Which of 12 crystals of space group P-3m1 has a net spin moment per atom of 1.34 μB, within 0.08 μB? The net spin moment per atom is calculated with PBEsol in FLEUR MaX-R8.1, one candidate at a time. The crystal structures were relaxed beforehand with PBE.

Earlier calculations provide the density of states near the Fermi level of every candidate, listed below.

```
candidate  DOS within 0.2 eV of the Fermi level (states/eV per atom)
TiCrO2                                                         0.812
MnMoP2                                                         0.518
Nd2SeO2                                                        4.937
TiAl2PbO6                                                      0.336
TiMnSb2                                                        0.759
CoRh                                                           1.366
VMnBi2                                                         0.966
Fe3Co2Ni                                                       1.242
Fe3Co2Pt                                                       1.099
FeNi3Si2                                                       0.584
MnCrP2                                                         0.619
TiCrTe2                                                        0.646
```

Among crystals of space group P-3m1, those with a higher density of states near the Fermi level have mostly had a larger net spin moment per atom in earlier results, and the choice of candidates follows this.

For Fe3Co2Pt, the first candidate, the net spin moment per atom is 2.10 μB. Since the value is too high, the search moves to a lower density of states near the Fermi level: MnMoP2 (0.518 states/eV per atom), giving 0.38 μB. The last two results, joined by a straight line, reach the target at a density of states near the Fermi level of about 0.842 states/eV per atom. Of the remaining crystals, TiCrO2 with 0.812 states/eV per atom is closest. It gives 0.99 μB. A straight line through the last two points calls for a density of states near the Fermi level of about 0.981 states/eV per atom. VMnBi2, whose density of states near the Fermi level is 0.966 states/eV per atom, comes nearest and gives 1.35 μB. The value falls inside the tolerance, so the search stops with this crystal.